### Screening crystals that contain tin for a specified band gap

The question is which of 13 crystals that contain tin reaches a band gap of 2.54 eV to within 0.10 eV. Candidates are calculated one after another with LAK in VASP. Before these calculations, all structures were relaxed with r2SCAN.

For each candidate the mean atomic mass is known in advance. The table gives these values.

```
candidate	structure	mean atomic mass (u)
Sr4AlIn3Sn4	P3m1	99.7
SnO2	I4_1/amd	50.2
Ba4CaSn5O15	P4/mmm	56.9
Ni2Cu3Ag4Sn3	P3m1	91.3
Ge3Sn	P2_1/m	84.1
HfSnS4	Imma	70.9
BaTi2SnO7	Imma	42.2
Sr2TiSnO6	P4/mmm	43.8
ZrTiSnPb3O9	Pm	68.2
SnS	Pnma	75.4
GeSnPb6C6	R3m	107.6
Si2GeSnO8	P1	31.3
Cu5AuSn2	Amm2	94.0
```

Earlier results for crystals that contain tin show that those with a higher mean atomic mass mostly have a smaller band gap. This guides the choice of candidates. Candidate 1: HfSnS4. Result: 1.06 eV. Since the value lies below the target, Sr2TiSnO6 is chosen for its lower mean atomic mass of 43.8 u. Its result is 3.46 eV. The last two results, taken on a straight line, point to a mean atomic mass of about 54.2 u. The next candidate is therefore Ba4CaSn5O15 (56.9 u), giving 2.11 eV. On a linear estimate the target corresponds to a mean atomic mass of about 52.7 u. Among those left, SnO2 lies closest with 50.2 u. Its result is 2.49 eV. That identifies the crystal in question, and the search stops here.